For Ti3NbO8 (P2/m), the mean nearest-neighbour distance depends on the biaxial strain in the (100) plane. The search seeks a mean nearest-neighbour distance of 1.9644 Å, within 0.0010 Å. The calculations use SevenNet with SevenNet-l3i5. The possible settings are -3, -1.5, 0, +1.5 and +3 %. Values between them were not calculated.

The first run, at 0 %, gives 1.9891 Å.

The result so far was too high. Since stretching a crystal usually moves its atoms apart, the next run used −1.5 %. It gave 1.9756 Å.

A straight line through the last two runs reaches the target at about −2.7 %. The nearest available setting is −3 %. It gives 1.9646 Å.

This is close enough to the target. The search took three runs in all.